Search for a target formation energy among crystals of space group P4/mmm that contain nickel

Which of 10 crystals of space group P4/mmm that contain nickel comes to a formation energy of −0.5052 eV/atom, within 0.0200 eV/atom, was determined through successive vdW-DF-cx calculations in SIESTA 5.4.2, one candidate per run.

Each candidate's mean atomic mass, which is known in advance, appears in the following table.

```
candidate,mean atomic mass (u)
Co3Ni,58.9
Al2NiRu,53.4
NiPtMo6,103.7
Ni2Cu3,61.6
Co6NiPt,75.9
Fe3Ni2,57.0
Fe6NiPt,73.6
NiCu6Pt,79.4
Ni2W3,133.8
Al3Ni2,39.7
```

Earlier results for crystals of space group P4/mmm that contain nickel show that those with a higher mean atomic mass mostly have a higher formation energy, and this trend guided the choice.

1. Starting with Co6NiPt, the calculation gives a formation energy of −0.0041 eV/atom.
2. The result lies above the target, and the search moves to a lower mean atomic mass. For Al3Ni2 (39.7 u) the calculation yields −0.5114 eV/atom.

This crystal is therefore the one that was sought, and the search ended there.